This search asks which of 11 single layers reaches an electron affinity of 2.8 eV, within 0.1 eV. We use rev-vdW-DF2 in VASP and calculate one candidate at a time.

For each candidate, the band gap is known from previous calculations. These values are collected here.

\begin{tabular}{lr}
\hline
candidate & band gap (eV) \\
\hline
Cu2ReBr6 & 0.34 \\
MnBi2S4 & 0.89 \\
NiPbI4 & 0.55 \\
Hf2TiSe3S3 & 0.18 \\
PbHClO & 3.40 \\
GaSBr & 1.39 \\
WSe2 & 1.62 \\
PbBr2 & 2.78 \\
CrBrO & 0.51 \\
AlPN2 & 1.72 \\
Al2InTlBr8 & 2.36 \\
\hline
\end{tabular}

Earlier results for single layers show that those with a larger band gap mostly have a smaller electron affinity. We used this to guide our choice of candidates. The first candidate is Hf2TiSe3S3, and its electron affinity comes out as 5.6 eV. Since we are above the target, we look for a larger band gap. For PbHClO it is 3.40 eV, and the result is 2.7 eV. So this is the crystal that was sought, and the search ends at this point.